# Search for a prescribed maximum gap near the Fermi level among nitrogen-doped crystals that contain sulfur

PBE+D3(BJ) calculations in VASP 6.6.1, one candidate at a time, are used to find which of 10 nitrogen-doped crystals that contain sulfur reaches a maximum gap near the Fermi level of 0.38 eV within 0.02 eV. Earlier calculations give the distance to the site's neighbours of each candidate:

| candidate | crystal structure | defect | mean distance to neighbours (Å) |
|---|---|---|---|
| PtSn2S6 | P-3m1 | N-doped, cell of 36 atoms | 2.14 |
| SnS2 | P6_3mc | N-doped, cell of 24 atoms | 2.22 |
| SnSeS | P3m1 | N-doped, cell of 24 atoms | 2.22 |
| Sn2SeS3 | P3m1 | N-doped, cell of 24 atoms | 2.23 |
| HfSeS | P3m1 | N-doped, cell of 27 atoms | 2.04 |
| HgS | P3_221 | N-doped, cell of 24 atoms | 2.11 |
| ZrHfSe2S2 | P3m1 | N-doped, cell of 24 atoms | 2.07 |
| Ga4Se3S | P3m1 | N-doped, cell of 32 atoms | 1.96 |
| HfSnS4 | P-3m1 | N-doped, cell of 24 atoms | 2.06 |
| TiSnS4 | P-3m1 | N-doped, −0.8% biaxial strain in the (0001) plane, cell of 24 atoms | 1.94 |

Earlier results for nitrogen-doped crystals that contain sulfur show that a larger distance to the site's neighbours mostly goes with a smaller maximum gap near the Fermi level, which guides the choice.

For N-doped TiSnS4, the first candidate, the maximum gap near the Fermi level is 0.46 eV. Too high. A larger distance to the site's neighbours is needed, so N-doped Ga4Se3S (distance to the site's neighbours 1.96 Å) is calculated, giving 0.67 eV. The step to N-doped Ga4Se3S went the wrong way, showing that the distance to the site's neighbours is not all that counts. We continue. Since the value lies above the target, we turn to N-doped HgS, whose distance to the site's neighbours is larger at 2.11 Å. It gives 0.49 eV. To lower the result, the next candidate has a larger distance to the site's neighbours: N-doped PtSn2S6 at 2.14 Å, yielding 0.39 eV. With this result, the crystal matching 0.38 eV is found.